**The pressure required for a target lattice parameter a in ZrHfO4 (P4/mmm)**

The aim was to find the pressure for which the lattice parameter a of ZrHfO4 (P4/mmm) equals 3.5271 Å within 0.0030 Å. All runs used PBE in CP2K. Calculations are available only at the following settings: 0, 5, 10 and 15 GPa.

The search started at 5 GPa with a result of 3.5700 Å.

Because pressure usually shortens the lattice parameters, a value that is too high indicates on which side the target lies. The next run was therefore made at 10 GPa and yielded 3.5486 Å.

From a linear estimate based on the last two runs, the target should be reached near 15.0 GPa. The run at 15 GPa, the nearest available setting, gives 3.5289 Å.

With the target of 3.5271 Å reproduced within the tolerance, the search is complete.